### Target minimum direct gap of Al2CdSe4 (I-4): determination of the biaxial strain in the (001) plane

At which biaxial strain in the (001) plane does the minimum direct gap of Al2CdSe4 (I-4) reach 1.857 eV, within 0.005 eV? Calculations with LDA in Quantum ESPRESSO answer this. Structures had been relaxed with r2SCAN before these calculations. Settings other than -0.8, 0, +0.8 and +1.6 % are not available.

First run: +1.6 %, with 1.778 eV. Since the first run, at an extreme setting, came out too low, only the settings on one side remain. Setting 0 % follows and gives 1.856 eV. This meets the target within the tolerance, and no further runs are needed.